This section seeks the biaxial strain in the (001) plane that brings the in-plane stress of SiO2 (rutile) to 7.97 GPa within 0.90 GPa, using a series of PBE calculations in VASP 6.6.1. The set of settings at which calculations were possible is limited to -2, -1, +1 and +2 %.

At -1 %, the initial run yields -5.03 GPa. Given that the present result is too low, and given that more stretching needs more tensile stress, the appropriate next setting is +1 %. It gives 4.29 GPa.

A linear estimate from the last two runs places the target near +1.8 %. The closest setting that can be used is +2 %, and there the value is 7.92 GPa. With 7.92 GPa at +2 %, the target of 7.97 GPa is reached within the tolerance after three runs in total.